Finding the biaxial strain in the (001) plane that gives KLaSn2O6 (P4/mmm) a chosen density

The aim is to find the biaxial strain in the (001) plane giving KLaSn2O6 (P4/mmm) a density of 6.16 g/cm³, accurate to 0.01 g/cm³. Each run is a PBEsol calculation in Quantum ESPRESSO. The set of possible runs is fixed: 0, +1, +2 and +3 %.

The first run, at 0 %, gives 6.35 g/cm³.

As stretching a crystal usually lowers its density, and the result so far is too high, +1 % is tried next. It yields 6.26 g/cm³.

The linear estimate based on the last two results is about +2.1 %, so the next run is at +2 %, the nearest available setting. It gives 6.17 g/cm³.

That is close enough to the target of 6.16 g/cm³, and the search stops after three runs.